Which biaxial strain in the (001) plane gives B2SbAs (P-4m2) a density of 5.765 g/cm³, to within 0.010 g/cm³? Runs with PBEsol in VASP 6.6.1 settle the question. Only the settings -2.25, -1.5, -0.75 and 0 % are available for runs.

A first calculation at -0.75 % gives 5.826 g/cm³. So far the result is too high. We know that stretching a crystal usually lowers its density. This tells us which side to search, and the next run uses 0 %, which gives 5.764 g/cm³. This lies within the tolerance, so the search stops. Exactly 5.765 g/cm³ corresponds to about -0.012 %, interpolated between the runs.